**Biaxial strain in the (001) plane needed to reach a target mean nearest-neighbour distance for BaAg2Se2 (I4/mmm)**

Sought here is the biaxial strain in the (001) plane that gives BaAg2Se2 (I4/mmm) a mean nearest-neighbour distance of 2.9217 Å within 0.0010 Å. The values come from PBE in GPAW 26.7.0. Sampling is restricted to -2, -1, 0, +1 and +2 %, with nothing in between.

A first calculation at 0 % returns 2.9274 Å. So far the result is too high. Because stretching a crystal usually moves its atoms apart, the search turns to -2 %. The run there gives 2.9168 Å. From the last two results, a straight line suggests roughly -1.1 %. The nearest choice is -1 %, which gives 2.9220 Å. This falls within the tolerance, so the search for 2.9217 Å ends with three runs.